A target shear modulus among crystals that contain lanthanum

Here the question is which of 12 crystals that contain lanthanum has a shear modulus of 129.6 GPa, within 2.0 GPa. To answer it, I calculate the shear modulus with PBE in the unnamed plane-wave code, one crystal at a time.

The table shows the volume per atom of the candidates, taken from earlier calculations.

| candidate | structure | volume per atom (Å³) |
|---|---|---|
| La2YScO6 | Pm | 16.9 |
| La2YAl3O9 | P4/mmm | 10.8 |
| KLaNb2O6 | P4/mmm | 13.3 |
| LaAs | rock salt | 29.7 |
| La4Bi3Sb | Pm-3m | 36.4 |
| NaLaZr2O6 | Cmmm | 13.9 |
| LaAs | zinc blende | 39.4 |
| KLaZrSnO6 | I4/mmm | 14.1 |
| KLaSn2O6 | Pmm2 | 13.9 |
| LaScAlBiO6 | R3 | 13.6 |
| LaAl3Pt | I4mm | 20.6 |
| LaAl3Pd | I4mm | 20.7 |

Among crystals that contain lanthanum, a larger volume per atom mostly goes with a lower shear modulus, as earlier results show. This tells me which candidate to try.

For LaAs (rock salt), the first crystal I calculate, the result is 39.9 GPa.

The result lies below the target. Next I take La2YAl3O9, with a smaller volume per atom of 10.8 Å³, and obtain 129.5 GPa.

This is the crystal I was looking for, so the search ends here.